We calculate the Young's modulus of 12 crystals of space group Cm that contain oxygen with MACE-MPA-0 in MACE, one candidate at a time, until one comes within 5.0 GPa of 176.1 GPa. For reference, the candidates and their formation energies from earlier calculations are:

```
candidate    formation energy (eV/atom)
Mg3HgO4                         −2.1186
K3TaNb2O9                       −2.6725
Y2TaSbO8                        −2.9141
MgZn3Cd3O7                      −1.5363
Zn2CuO3                         −1.2025
Na3Cu5O4                        −0.8619
AlGaCd3SnO8                     −1.7746
Bi3SbPClO4                      −1.0411
Ti2SnPb3O9                      −2.1652
Mg3CuO4                         −2.2153
LuScAlGaO6                      −3.0784
Mg3Al2SnO8                      −2.7233
```

Earlier results for crystals of space group Cm that contain oxygen show that those with a higher formation energy mostly have a lower Young's modulus. This guides which candidate to try next.

1. Our first calculation is for Mg3HgO4, with a result of 87.9 GPa.
2. That is too low, so we move to a crystal with a lower formation energy: LuScAlGaO6, at −3.0784 eV/atom. It gives 172.9 GPa.

This crystal meets the target within the tolerance. The search took two runs in total.